Here is the question. At which share of Pt replaced by Ga does the density of states near the Fermi level of Pt4Ir (I4/m) reach 1.14 states/eV per atom, within 0.07 states/eV per atom? We answer it with PBE calculations in VASP 6.6.1. The catch is that runs exist for 0, 4.17, 6.25 and 25 % and for nothing in between.

The search begins at 4.17 %, which gives 1.35 states/eV per atom. The value is above the target. We do not yet know the direction, so the next run is at 25 %. That gives 0.96 states/eV per atom.

Use the last two points for a linear estimate. That gives about 15.4 %. The available setting nearest to it is 6.25 %, with 1.29 states/eV per atom. So no available setting meets the target of 1.14 states/eV per atom. The neighbours 6.25 % and 25 % bracket it. Both results miss the tolerance. The nearer one is 6.25 %, giving 1.29 states/eV per atom. A linear estimate puts the target at about 14.8 %.